Which of these 10 crystals of space group R3m that contain sulfur reaches a density of 5.8 g/cm³, within 0.2 g/cm³? We find out by running PET-OMAD-S in UPET 0.3.1 on one candidate after another. The table below gives the mean atomic mass of each candidate, which is known beforehand.

\begin{tabular}{lr}
\hline
candidate & mean atomic mass (u) \\
\hline
BeCd3SeS3 & 65.17 \\
AuCSN & 63.76 \\
Pb4Te2SeS & 149.38 \\
GeS & 52.34 \\
ZnCd2HgSe2S2 & 89.11 \\
CuCSN & 30.41 \\
AgCSN & 41.49 \\
Zn4HgTe2SeS2 & 86.04 \\
ZnHgTeS & 106.41 \\
Sn2Pb5Se2S5 & 113.69 \\
\hline
\end{tabular}

Among crystals of space group R3m that contain sulfur, a higher mean atomic mass mostly goes with a higher density, according to earlier results. That helps us pick the next candidate.

Our first calculation, for CuCSN, gives 3.0 g/cm³. Since the result is below the target, we pick ZnCd2HgSe2S2, with a higher mean atomic mass of 89.11 u. Result: 5.9 g/cm³. Close enough to 5.8 g/cm³. This crystal is the one we were after.